Which pressure brings the lattice parameter a of CoSbS (Pmn2_1) to a set value

At which pressure does CoSbS (Pmn2_1) have a lattice parameter a of 3.575 Å, within 0.005 Å? To find out, we run PBEsol calculations in GPAW at several settings. Here the available settings are 0, 2.5, 5 and 7.5 GPa, and results exist for no others.

A first calculation at 2.5 GPa yields 3.559 Å.
We know that pressure usually shortens the lattice parameters. With the value so far too low, this tells us to continue with 0 GPa, and that run yields 3.583 Å.
The search therefore stops without success. The results for 0 GPa and 2.5 GPa, two neighbouring settings, enclose 3.575 Å, but neither is within the tolerance. We report 0 GPa as the closest, with 3.583 Å, and note that a straight line between the two results reaches the target at about 0.8 GPa.